I wanted to know at which strain along [111] under uniaxial stress the volume per atom of CdSe (zinc blende) would come to 29.225 Å³, within 0.010 Å³. This was worked out with HSE06 calculations in VASP. Calculations could be done only for the settings 0, +0.75, +1.5 and +2.25 %, and no values between or beyond these were available.

The first setting tried was 0 %, and the result was 29.049 Å³.
At this point the value was too low. From physics, stretching a crystal usually gives it more volume. Following this, +1.5 % was run next and gave 29.231 Å³.
This result was close enough to the target of 29.225 Å³, and the search was stopped after two runs.